Using r2SCAN in VASP, we look for the pressure at which Si3Ge3N8 (Cc) has a minimum direct gap of 4.32 eV, give or take 0.04 eV. The available settings are 0, 5, 10 and 20 GPa. Calculations at any other setting cannot be requested.

The search begins with a run at 0 GPa, which gives 4.09 eV.

Since the first run already sat at one end of the range and fell short, the search can only continue in one direction. The next run uses 5 GPa and returns 4.32 eV.

This meets the target within the tolerance, and the search is complete after two runs.